Finding the biaxial strain in the (0001) plane that gives Cd2AsCl (P3m1) the density we want

Our task is to find the biaxial strain in the (0001) plane at which Cd2AsCl (P3m1) has a density of 4.649 g/cm³, within 0.005 g/cm³. We shall do this by running optB86b-vdW calculations in VASP. Runs are possible at -1, 0, +1 and +2 %, and at no other settings in between or beyond these.

Our first calculation is at +1 %. The result is 4.682 g/cm³.

So far the value is too high. Since stretching a crystal usually lowers its density, the next setting to try is +2 %, which gives 4.651 g/cm³.

This is near enough to 4.649 g/cm³, so we stop after two runs.